Screening of crystals that contain phosphorus for longitudinal speed of sound

The task is to identify which of 10 crystals that contain phosphorus has a longitudinal speed of sound of 4.2 km/s, within 0.1 km/s. The longitudinal speed of sound is calculated for one candidate at a time with PET-OMat-S in UPET.

Known values of the mean atomic mass for the candidates are as follows.

| candidate | mean atomic mass (u) |
|---|---|
| Al2InP3 (Cmc2_1) | 43.6 |
| GaB2PN2 (P3m1) | 25.1 |
| AlGa2In3As3P3 (P31m) | 69.0 |
| Al2InP2N (I-4m2) | 40.8 |
| Ga5InAs3P3 (P31m) | 65.1 |
| Al3AsP2 (I-4m2) | 36.3 |
| TaCrP2 (Imm2) | 73.7 |
| In4SbP2N (Pmm2) | 82.1 |
| AlCo6P4 (P-6m2) | 45.9 |
| AlGa4Sb3P2 (R3m) | 73.3 |

For crystals that contain phosphorus, earlier results indicate that the longitudinal speed of sound is mostly lower where the mean atomic mass is higher. This trend is used to select the next candidate.

The first candidate is AlGa4Sb3P2, whose longitudinal speed of sound comes out as 4.5 km/s. The result lies above the target, so In4SbP2N is taken next because of its higher mean atomic mass of 82.1 u. It gives 4.2 km/s. This crystal meets the target of 4.2 km/s within the tolerance and is the one sought.